Calculations with MACE-MPA-0 in MACE 0.3.16 are used to find which of 10 crystals of space group R-3m has a Debye temperature of 226.2 K to within 20.0 K, treating one candidate at a time. The mean nearest-neighbour distance of each candidate is known from earlier calculations and is listed below.

| candidate | mean nearest-neighbour distance (Å) |
|---|---|
| Mg4CdTe4Se | 2.939 |
| ScSb5O12 | 2.022 |
| CdSnAs2 | 2.849 |
| AgSnBi | 2.895 |
| Zr5SnN8 | 2.139 |
| Zn2Al3InO8 | 1.969 |
| AlIn3Cd2O8 | 2.083 |
| Sc2Al2InN5 | 2.183 |
| HfNb3O8 | 2.171 |
| AlRe3 | 2.652 |

Earlier results for crystals of space group R-3m show that those with a larger mean nearest-neighbour distance mostly have a lower Debye temperature. This guides the choice of candidates.

The first crystal taken up is ScSb5O12, and its Debye temperature is found to be 337.9 K. To bring the result down, a candidate with a larger mean nearest-neighbour distance is needed. The next calculation is for Sc2Al2InN5, with a mean nearest-neighbour distance of 2.183 Å, and gives 700.7 K. Contrary to the rule of thumb, the calculation for Sc2Al2InN5 moved the result away from the target. The mean nearest-neighbour distance is thus not all that matters, and further candidates are examined. Because the result lies above the target, the choice falls on a crystal with a larger mean nearest-neighbour distance, namely Mg4CdTe4Se (2.939 Å). The calculated value is 231.7 K. The result matches the target of 226.2 K within the tolerance, so this crystal is the one sought, found after three runs.